Using PBE+D3(BJ) in GPAW, we searched for the biaxial strain in the (0001) plane at which the mean nearest-neighbour distance of WMoSeS3 (P3m1) equalled 2.412 Å within 0.001 Å. Calculations were limited to the settings -2.25, -1.5, -0.75 and 0 %.

The search started with a run at 0 %, which gave 2.426 Å. Given a value that was too high, and given that stretching a crystal usually moves its atoms apart, the search moved to −1.5 %. The calculation returned 2.417 Å.

From the last two runs, a linear estimate put the target at about −2.33 %. The nearest setting we could use was −2.25 %. It gave 2.412 Å. The value was within the tolerance of the target, which ended the search.

For reference, the runs were tabulated as follows, in the sequence in which they were performed.

```
strain (%)  mean nearest-neighbour distance (Å)
0                                         2.426
−1.5                                      2.417
−2.25                                     2.412
```